# Tuning the volume per atom of Y2GaInO6 (P-6m2) by strain along [11-20] under uniaxial stress

The question considered here is the strain along [11-20] under uniaxial stress at which Y2GaInO6 (P-6m2) attains a volume per atom of 13.356 Å³, with a tolerance of 0.006 Å³. Calculations with r2SCAN, carried out in the unnamed plane-wave code, are used to answer it. Calculations are available only at -1, 0, +1 and +2 %.

A first calculation at 0 % yields 13.278 Å³.

Stretching a crystal usually gives it more volume, as is known. As the value so far is too low, the search continues with +1 %, which produces 13.318 Å³.

A linear estimate from the last two runs places the target at about +2.0 %. The run is made at +2 %, the nearest available setting, and gives 13.357 Å³.

This lies within the tolerance, and no further runs are required.